Runs with PBEsol in VASP 6.6.1 are used to find the biaxial strain in the (001) plane at which NbP (I4_1md) reaches a density of 6.685 g/cm³. A deviation of up to 0.010 g/cm³ is accepted. Runs are possible only at -2, -1, 0, +1 and +2 %.

First run: at 0 %, the value is 6.621 g/cm³.

The current value is too low. The next setting follows from physics, because stretching a crystal usually lowers its density. We choose -1 %. It yields 6.686 g/cm³. This is close enough to the target of 6.685 g/cm³. The search is complete.